The aim is to find the pressure at which WO3 (P6/mmm) has a mean nearest-neighbour distance of 1.8856 Å, to within 0.0008 Å. Calculations use PBEsol in the unnamed plane-wave code. Calculations can be done at 0, 1.5, 3 and 6 GPa only.

The search begins at 1.5 GPa, which gives 1.8969 Å. So far the value is too high. We know that pressure usually brings the atoms closer together. The search therefore moves to 6 GPa and obtains 1.8855 Å. At 6 GPa, the result of 1.8855 Å lies within tolerance of the target. The search ends here.